**The minimum direct gap across crystals of two elements and how to hit a target**

Using GPAW 26.7.0 with GLLB-SC, we calculate the minimum direct gap of 12 crystals of two elements one at a time until one comes within 0.200 eV of 2.920 eV. All calculations start from structures that had already been relaxed with LDA. Each candidate's mean atomic mass is known in advance, as the following table shows.

```
candidate         mean atomic mass (u)
ZnO (P4_2/mnm)                      41
SnO2 (Fd-3m)                        50
SnO2 (rutile)                       50
Ta2O5 (Cmmm)                        63
BP (zinc blende)                    21
TiO2 (C2/m)                         27
SiGe (Cm)                           50
Si3N4 (P31c)                        20
Ag2Se (Pn-3m)                       98
GeO2 (P3_121)                       35
K2Te (P6_3/mmc)                     69
SiO2 (P4_2/mnm)                     20
```

The choice is guided by earlier results for crystals of two elements: those whose mean atomic mass is higher mostly have a minimum direct gap that is smaller. The search opens with K2Te, and its minimum direct gap is 4.169 eV. With the result above the target, we try Ag2Se, whose mean atomic mass of 98 u is higher. Its result is 2.946 eV. That makes it the crystal the search was after, and it ends after two runs.